Which pressure gives MgH2 (rutile) a minimum direct gap of 5.61 eV, within 0.02 eV, is the question here, and calculations with LAK in VASP 6.6.1 settle it. We restrict the runs to 0, 2.5, 5 and 7.5 GPa, and no intermediate settings are computed.

The search starts at 0 GPa, where the result is 5.48 eV.
The initial run, at the extreme setting, undershoots. Since nothing lies further out, the search continues inward with 2.5 GPa, which returns 5.61 eV.
That meets the target: at 2.5 GPa, the result is 5.61 eV, after two runs in all.